For ZrV2 (cubic Laves), the question is what biaxial strain in the (001) plane gives an in-plane stress of 0.83 GPa, within 0.10 GPa. Runs at different settings were calculated in the unnamed code with r2SCAN. Only a fixed set of settings is available for the runs, namely -2.4, -1.2, +1.2 and +2.4 %.

Starting at -1.2 %, the calculated value is -0.03 GPa. Because more stretching needs more tensile stress, and the value at this point is too low, it makes sense to move to +1.2 %. This run gave 0.32 GPa.

The result is closer but still short of the target, so the next run is at +2.4 %, further in the same direction. It gives 0.89 GPa. This meets the target of 0.83 GPa within the tolerance, and the search ends.